## Finding a crystal with a target mean nearest-neighbour distance among crystals of four elements

The question is which of 13 crystals of four elements has a mean nearest-neighbour distance of 2.518 Å, within 0.030 Å. The mean nearest-neighbour distance is calculated for one candidate at a time with PBEsol in VASP.

The table below lists the mean atomic mass of each candidate, which is known in advance.

```
candidate            mean atomic mass (u)
Be3CdTe3Se (Pmm2)                   75.15
AlGaInN3 (Cmc2_1)                   42.26
CrRe2MoO12 (I4/mmm)                 44.52
In7As3P3N (Imm2)                    81.10
Zn2SiSnAs4 (I-4)                    72.16
Al3InSb2P2 (Fmm2)                   62.65
YScAl2O6 (P-3m1)                    28.38
CaCu2SnSe4 (I-4)                    75.22
HfGe4SnO8 (P2/m)                    51.12
Pr2TaSbTe2 (P-4m2)                 139.96
NbCrB7C (Pm)                        23.26
FeCoPd2B2 (Fmm2)                    58.21
SiGeN2O (Cm)                        28.95
```

Earlier results for crystals of four elements suggest that a higher mean atomic mass usually goes with a larger mean nearest-neighbour distance, and we use that to guide the choice. First up is Pr2TaSbTe2, and its mean nearest-neighbour distance is 3.039 Å. That is too high, so the next candidate should have a lower mean atomic mass: In7As3P3N, with 81.10 u. It gives 2.505 Å. That is within tolerance, so this crystal is the answer to the search.